Matching a chosen maximum atomic spin moment within a set of crystals of space group P-3m1

The question here is which of 9 crystals of space group P-3m1 has a maximum atomic spin moment of 1.628 μB, within 0.060 μB. We calculate the maximum atomic spin moment one candidate at a time, with PBEsol in VASP.

For reference, the candidates and their mean nearest-neighbour distances from earlier calculations are:

<table>
<tr><th>candidate</th><th>mean nearest-neighbour distance (Å)</th></tr>
<tr><td>AlFe2Co3</td><td>2.4209</td></tr>
<tr><td>Mn3Ga2Co6Si</td><td>2.3928</td></tr>
<tr><td>Ba3Ta2NiO9</td><td>2.1531</td></tr>
<tr><td>Fe2Pd</td><td>2.5827</td></tr>
<tr><td>Co6Cu</td><td>2.4195</td></tr>
<tr><td>CrFeTe2</td><td>2.6256</td></tr>
<tr><td>MgNi2O3</td><td>2.0836</td></tr>
<tr><td>Ti4Cr2CN</td><td>2.2311</td></tr>
<tr><td>CrCuTe2</td><td>2.7446</td></tr>
</table>

For crystals of space group P-3m1, earlier calculations suggest that mean nearest-neighbour distance and maximum atomic spin moment tend to rise together. The choice of the next candidate follows this trend.

For Fe2Pd, the first candidate, we get 2.723 μB. We need to come down, so we try Ti4Cr2CN, whose mean nearest-neighbour distance of 2.2311 Å is smaller. The calculation gives 2.028 μB. That is too high, so we move to a crystal with a smaller mean nearest-neighbour distance: MgNi2O3, at 2.0836 Å. It gives 1.559 μB. A linear estimate from the last two results points to a mean nearest-neighbour distance of roughly 2.1053 Å. We take Ba3Ta2NiO9, at 2.1531 Å the nearest one left, and obtain 1.577 μB. Since the value is within the tolerance, this is the crystal the search was meant to find.